Which of the crystals that contain gallium has the wanted minimum direct gap?

In this exercise, the minimum direct gap of 10 crystals that contain gallium is calculated one at a time with HSE06 in VASP until one comes within 0.10 eV of 3.88 eV. From earlier calculations, the formation energy is already known for each candidate:

```
candidate	structure	formation energy (eV/atom)
GaIn6As7	R3	-0.380
AlGa3Ag4Se8	C2	-0.632
GaCuS2	R-3m	-0.500
AlGaCu2Te4	Pc	-0.471
Ga3InAs4	P-43m	-0.429
KMg2GaS4	I-42m	-1.266
GaInTe2	I4/mcm	-0.372
NaGaS2	I-42d	-1.066
Ga2O3	Pbcn	-1.899
GaInHgTe4	I-4	-0.414
```

The choice is guided by earlier results for crystals that contain gallium, where a smaller minimum direct gap is mostly found together with a higher formation energy.

1. First, GaInTe2 is calculated, giving 0.21 eV.
2. With the value below the target, Ga2O3 is chosen for its lower formation energy of -1.899 eV/atom. It yields 4.51 eV.
3. Since the result is too high, we pick a crystal with a higher formation energy, namely KMg2GaS4 (-1.266 eV/atom), and get 3.84 eV.

Since the result lies within the tolerance, the search is over and this crystal is the one sought.